For ZnS (P6_3mc), the pressure is sought at which the band gap equals 2.43 eV within a tolerance of 0.01 eV. The calculations are done with AM05 in VASP. Calculations can be carried out only at the following settings: 0, 1.5, 3 and 4.5 GPa.

At 0 GPa, the first calculation yields 2.20 eV.

The first run, at the extreme setting, gave a value that was too low, which leaves only one direction open. The run at 1.5 GPa comes next and yields 2.28 eV.

Drawing a straight line through the last two points puts the target near 4.3 GPa. The next run is therefore made at 4.5 GPa, the nearest available setting, and gives 2.43 eV.

This result is acceptable within the tolerance, which ends the search.